## Setting the mean nearest-neighbour distance of ZnS (wurtzite) by varying the pressure

For ZnS (wurtzite), the pressure giving a mean nearest-neighbour distance of 2.28 Å (within 0.01 Å) is determined by a series of PET-OMAD-S runs in UPET. Calculations are available for 0, 2.5, 5 and 10 GPa only.

Starting at 0 GPa, a value of 2.32 Å is obtained. So far the value is too high. 2.5 GPa is tried next, since pressure usually brings the atoms closer together. It gives 2.30 Å. A linear estimate from the last two runs places the target at about 5.0 GPa, so the nearest available setting, 5 GPa, is used. It gives 2.28 Å. The target is thus met within the tolerance after three runs.